### Finding a target formation energy among crystals that contain lead

The task here is to find, among 8 crystals that contain lead, a crystal whose formation energy is -1.8644 eV/atom within 0.0800 eV/atom. Each candidate is calculated in turn with SevenNet-l3i5+D3(BJ) in SevenNet. As a starting point, earlier calculations supply the volume per atom of each candidate, summarised below.

| candidate | structure | volume per atom (Å³) |
|---|---|---|
| BaPb3O4 | Pm | 19.8 |
| CaZr2PbO6 | I-42m | 13.8 |
| Ba4ZrHf2PbO12 | I4/mmm | 15.0 |
| HfTi2Pb3O9 | Cm | 13.2 |
| SnPbBr6 | P312 | 34.7 |
| Si2GePbO8 | C2 | 14.9 |
| TiSnPb2O6 | Pmm2 | 13.4 |
| ZnPb3Te4 | P-43m | 41.8 |

For crystals that contain lead, earlier results indicate that the formation energy is mostly higher where the volume per atom is larger. The choice of candidates follows this trend. The first candidate is ZnPb3Te4. Its formation energy is -0.1590 eV/atom. Since the value is too high, we choose BaPb3O4, which has a smaller volume per atom of 19.8 Å³. The calculation yields -1.5367 eV/atom. A linear estimate based on the last two points places the target at a volume per atom of roughly 14.6 Å³. We therefore calculate Si2GePbO8, whose volume per atom of 14.9 Å³ is closest, and obtain -1.9270 eV/atom. The result agrees with the target within the tolerance, so the search ends with this crystal.